The aim is to find the biaxial strain in the (111) plane at which the density of SiC (zinc blende) reaches 3.235 g/cm³, to within 0.004 g/cm³. This is answered with PET-OMat-S calculations in UPET. Calculations can be run only at the following settings: -1.5, -1, -0.5 and 0 %.

At 0 %, the starting point, the result is 3.178 g/cm³.

The value so far is too low. Since stretching a crystal usually lowers its density, the next setting lies on the side this indicates, and −1 % gives 3.235 g/cm³. The result is within tolerance, which concludes the search.